Matching a required formation energy of V3Mn3Sn2 (P-6m2) through the share of V replaced by Ta

For V3Mn3Sn2 (P-6m2), the share of V replaced by Ta was varied to bring the formation energy to −0.0090 eV/atom, within 0.0060 eV/atom. Each run was a PBEsol calculation in Quantum ESPRESSO. The only settings at which runs could be carried out were 0, 33.3, 66.7 and 100 %.

The search began at 33.3 %, with a result of 0.0310 eV/atom. The value was above the target. Since one run could not show the direction, a second run was made at 100 %, which gave 0.1138 eV/atom. The last two runs, joined by a straight line, pointed to about 1 %. Since the nearest available setting was 0 %, the run was made there. It gave −0.0096 eV/atom. This met the target of −0.0090 eV/atom within the tolerance, so the search was complete.